# Setting the minimum direct gap of RbBr (CsCl type) by varying the thickness of a film with (110) faces

We determine the thickness of a film with (110) faces at which RbBr (CsCl type) has a minimum direct gap of 3.636 eV. The tolerance is 0.004 eV. Calculations use PBEsol as implemented in VASP. Calculations are available only at 8.6, 11.5, 14.4 and 17.3 Å.

Our first run uses 14.4 Å and returns 3.704 eV. The first value is too high. To learn which way to move, we run at 8.6 Å. This gives 3.634 eV. This agrees with the target within the tolerance, and the search ends.